HfPd2 (I4/mmm): search over thickness of a film with (110) faces for a target density of states near the Fermi level

Calculations with PBE in GPAW 26.7.0 were used to find the thickness of a film with (110) faces that brought the density of states near the Fermi level of HfPd2 (I4/mmm) to 0.571 states/eV per atom, within 0.005 states/eV per atom. Settings available for the runs: 4.8, 7.3, 9.7 and 12.1 Å. Nothing in between could be run.

Run 1 was made at 9.7 Å and gave 0.555 states/eV per atom. Too low. With only one point the direction was not known, so a second run followed at 12.1 Å, giving 0.547 states/eV per atom.

The result moved away from the target, so the setting was changed to 7.3 Å, on the other side. Result: 0.572 states/eV per atom. The run at 7.3 Å gave 0.572 states/eV per atom, which met the target of 0.571 states/eV per atom. This took three runs.